### Finding a crystal with the required transverse speed of sound among crystals of three elements

Find which of 11 crystals of three elements has a transverse speed of sound within 0.09 km/s of 2.65 km/s. Each candidate is calculated in turn, using SevenNet-0 in SevenNet.

The following table lists the mean nearest-neighbour distance for each candidate, taken from earlier calculations.

| candidate | structure | mean nearest-neighbour distance (Å) |
|---|---|---|
| HfTiSe4 | Pc | 2.562 |
| Mg4CuSe5 | I4/mmm | 2.679 |
| CoAuSn8 | C222 | 2.719 |
| Fe2CoPd | P-6m2 | 2.594 |
| Cs2SiF6 | Fm-3m | 2.063 |
| Zr6C5N | P-3m1 | 2.337 |
| Si8Ge5C | R3m | 2.307 |
| HfVO4 | Pc | 1.938 |
| ThGeTe | I4/mmm | 3.104 |
| HfSiO4 | F-43m | 1.684 |
| MgZnO2 | P3m1 | 1.998 |

Among crystals of three elements, a larger mean nearest-neighbour distance has mostly gone with a lower transverse speed of sound in earlier results, and we use this to choose.

Starting with ThGeTe, the calculated transverse speed of sound is 1.79 km/s. Since the value falls short of the target, we choose a smaller mean nearest-neighbour distance: CoAuSn8 (2.719 Å), which gives 1.07 km/s. For CoAuSn8 the value moved the wrong way, so the mean nearest-neighbour distance is clearly not the only factor. The search carries on. Since the value falls short of the target, we choose a smaller mean nearest-neighbour distance: Cs2SiF6 (2.063 Å), which gives 1.07 km/s. Below target, so the next candidate has a smaller mean nearest-neighbour distance. This is HfSiO4, at 1.684 Å, giving 2.60 km/s. The result agrees with the target of 2.65 km/s within the tolerance, so this is the crystal sought.